**Finding the right biaxial strain in the (001) plane for a chosen density in AuTe2I (Pmma)**

The question here is which biaxial strain in the (001) plane brings the density of AuTe2I (Pmma) to 8.12 g/cm³, within 0.01 g/cm³. We answer it with PBEsol calculations in GPAW. The possible settings are -3, -2, -1 and 0 %. Runs at other values are not an option.

The first run, at -3 %, gives 8.27 g/cm³. Physics gives a clear hint here, since stretching a crystal usually lowers its density. As the value so far is too high, the next step is -2 %, which yields 8.19 g/cm³. The linear estimate from the last two runs is about -1.1 %. The nearest setting to that is -1 %, and the run there gives 8.12 g/cm³. That is close enough, and the search ends.